## How the biaxial strain in the (001) plane can be chosen to give NbInO4 (Cmmm) a set mean nearest-neighbour distance

For NbInO4 (Cmmm), we look for the biaxial strain in the (001) plane that brings the mean nearest-neighbour distance to 2.044 Å, allowing a deviation of 0.002 Å, and we do so by running CHGNet 0.3.0 calculations in the chgnet package. The calculations, however, can be carried out only at -1, 0, +1 and +2 %, so any answer has to come from among these settings.

Our first run is made at 0 % and returns 2.034 Å. We know that stretching a crystal usually moves its atoms apart. With the current value too low, this points us toward +1 %, and the run there gives 2.041 Å. The direction was right and the step too short, so we continue to +2 % and find 2.049 Å. Between the neighbouring settings +1 % and +2 % the result passes through the target of 2.044 Å, but neither of them lands within the tolerance. The best we can offer is +1 %, at 2.041 Å. A straight line through the two results suggests that the target corresponds to roughly +1.4 %.